Which of 16 crystals of two elements has a maximum zone-centre phonon frequency without LO shift of 440.51 cm⁻¹, within 30.00 cm⁻¹? Candidates are run in turn with r2SCAN in VASP. Table of mean nearest-neighbour distances for all candidates, taken from earlier calculations:

```
candidate     structure  mean nearest-neighbour distance (Å)
TaIr3        Cu3Au type                                 2.76
BaO2             I4/mmm                                 1.89
ZrB2             P6/mmm                                 2.07
WSi2             P6_222                                 2.56
CsN2             I4/mmm                                 1.80
LaSc3             Fm-3m                                 3.30
AlSb        zinc blende                                 2.68
HfMo          CsCl type                                 2.86
PdSe          NiAs type                                 2.64
Mg2Cu      antifluorite                                 2.70
TaAg             P4/nmm                                 2.79
AuSb2          fluorite                                 2.96
CaCl2          fluorite                                 2.90
CaBi3        Cu3Au type                                 3.52
ScSe          rock salt                                 2.73
CaIn2       cubic Laves                                 3.23
```

In earlier results for crystals of two elements, mean nearest-neighbour distances and maximum zone-centre phonon frequencies without LO shift mostly moved in opposite directions: a larger mean nearest-neighbour distance, a lower maximum zone-centre phonon frequency without LO shift. This trend guides the selection here. First candidate: CsN2. Calculated maximum zone-centre phonon frequency without LO shift: 2016.04 cm⁻¹. The result is too high. CaIn2, with a larger mean nearest-neighbour distance (3.23 Å), follows and gives 189.86 cm⁻¹. By a linear estimate the target corresponds to a mean nearest-neighbour distance of about 3.03 Å. The nearest remaining candidate, AuSb2 (2.96 Å), gives 95.46 cm⁻¹. AuSb2 deviates from the expected trend: its value moved away from the target. Mean nearest-neighbour distance alone does not determine the outcome. Continuing. Since the result is below target, PdSe is chosen for its smaller mean nearest-neighbour distance of 2.64 Å. It gives 176.82 cm⁻¹. Since the result is below target, WSi2 is chosen for its smaller mean nearest-neighbour distance of 2.56 Å. It gives 420.56 cm⁻¹. The search ends with WSi2, which gives 420.56 cm⁻¹. Five runs were needed.